Volume per atom of LiNbO3 (R-3c) as a function of pressure

This section determines the pressure at which the volume per atom of LiNbO3 (R-3c) reaches 10.86 Å³, within 0.03 Å³. The question is answered by calculations with PET-OMat-S in UPET. Results can be obtained at 0, 2.5, 5 and 10 GPa, and at no other settings.

The search begins at 5 GPa, where the result is 10.71 Å³.
It is known that pressure lowers the volume per atom. As the value at this stage is too low, the search proceeds to 0 GPa, which gives 11.06 Å³.
A linear estimate based on the last two results places the target near 2.9 GPa. The run is therefore made at 2.5 GPa, the closest available setting, and yields 10.87 Å³.
The result is therefore close enough to the target of 10.86 Å³, and the search ends after three runs.

The table that follows lists each run in the order in which it was made.

```
pressure (GPa)  volume per atom (Å³)
5                              10.71
0                              11.06
2.5                            10.87
```